Screening crystals that contain gallium by band gap

Which of 11 crystals that contain gallium has a band gap of 1.477 eV, within 0.070 eV? The band gap is calculated with PBE+D3 in SIESTA, one candidate at a time. Before these calculations, the structures had been relaxed with another method, PBE. Each candidate's mean atomic mass is given below. It does not need to be calculated:

```
candidate           mean atomic mass (u)
Ga10SbAsP8 (Pm)                       57
Na2LiGaAs2 (Cmce)                     45
Ga3In4Sb7 (R3m)                      109
GaIn2P3 (I-4m2)                       65
AlGaIn2Se6 (Cm)                       80
GaAlN2 (Cm)                           31
Al2Ga3InN6 (P-4m2)                    38
AlGaIn2O6 (R3)                        42
Al2GaP3 (I-4m2)                       36
GaInAsP (P3m1)                        73
GaAlP2 (Pmc2_1)                       40
```

To pick the next candidate, we use a trend seen in earlier results for crystals that contain gallium: a higher mean atomic mass mostly comes with a smaller band gap. First, Na2LiGaAs2 is calculated, giving 0.667 eV. Too low. A lower mean atomic mass is needed, so GaAlN2 (31 u) is next, giving 2.820 eV. The last two results, joined by a straight line, point to a mean atomic mass of about 40 u. Of those left, GaAlP2 with 40 u is nearest. It yields 1.449 eV. At 1.449 eV, GaAlP2 meets the target, and the search ends after three runs.